We're searching for the pressure that gives TiSiC2 (R3m) a lattice parameter c of 16.08 Å, plus or minus 0.02 Å, by running PET-OMat-S in UPET at several settings. We can only run the calculation at a fixed set of settings, namely 0, 3, 6 and 12 GPa.

Our first setting is 0 GPa, and it gives 16.25 Å.

The current value is too high. It is known that pressure usually shortens the lattice parameters. Following that, the next setting is 6 GPa, with a result of 16.08 Å.

That meets the target of 16.08 Å within the tolerance. The search took two runs in total.